Calculations with PET-OMAD-S, run in UPET, are used to locate the biaxial strain in the (001) plane at which the mean nearest-neighbour distance of AlIn3As4 (Cm) comes to 2.5366 Å, with a tolerance of 0.0007 Å. Calculations are available at -1.5, -1, -0.5 and 0 % and at no other settings.

Starting at 0 % gives a value of 2.5452 Å.

So far the result is too high. It is known that stretching a crystal usually moves its atoms apart, and this points the search toward −1 %. The value there is 2.5364 Å.

Since this falls within the tolerance, the search is complete.